Looking among crystals of space group P4/mmm for one with a given Debye temperature

Which of these 8 crystals of space group P4/mmm has a Debye temperature of 378.5 K, give or take 7.0 K? One candidate at a time, PET-OMat-S calculations in UPET 0.3.1 answer that. The table lists the known mean atomic mass for each candidate.

```
candidate  mean atomic mass (u)
TaMn6PtN2                 73.37
InAuPd2                  131.16
NiIr3                    158.84
TaRu                     141.01
SrZnO2                    46.25
Ca2TiVO6                  27.50
Ta2Al5Rh                  74.97
Fe6CoNi                   56.59
```

Going by earlier results for crystals of space group P4/mmm, those with a higher mean atomic mass mostly have a lower Debye temperature. This guides which one to try.

Starting with Ca2TiVO6, the result is 584.5 K.

That is too high, so a crystal with a higher mean atomic mass comes next: InAuPd2, whose mean atomic mass is 131.16 u. It gives 251.5 K.

Too low. Moving to a lower mean atomic mass, the next candidate is Ta2Al5Rh at 74.97 u, giving 376.9 K.

Close enough: this is the crystal that was wanted.